Using CP2K with PBEsol, we calculate the effective electron mass of 9 crystals of space group Cmc2_1 that contain oxygen, one at a time, until one reaches 0.329 mₑ within 0.040 mₑ.

Earlier calculations provide the following band gaps for the candidates.

| candidate | band gap (eV) |
|---|---|
| Ti2N2O | 2.071 |
| Ge2N2O | 2.485 |
| ZnGeO2 | 1.156 |
| La2Hf2O7 | 4.138 |
| La2Si2O7 | 3.487 |
| LuTaO4 | 3.547 |
| Sr2Nb2O7 | 2.662 |
| Ca2Nb2O7 | 2.905 |
| Ba2Nb2O7 | 2.634 |

For crystals of space group Cmc2_1 that contain oxygen, earlier results suggest that the effective electron mass is mostly larger where the band gap is larger, and the search follows this trend. Starting with La2Hf2O7, we obtain an effective electron mass of 1.040 mₑ. The result is above the target. Next is Ba2Nb2O7, with a smaller band gap of 2.634 eV, giving 1.063 mₑ. Against expectation, Ba2Nb2O7 moved the result away from the target. The band gap is clearly only part of the picture, and we continue. To bring the value down, the search moves to a smaller band gap and takes ZnGeO2 (1.156 eV), which gives 0.331 mₑ. This crystal is the one we were looking for, and the search ends here after three runs.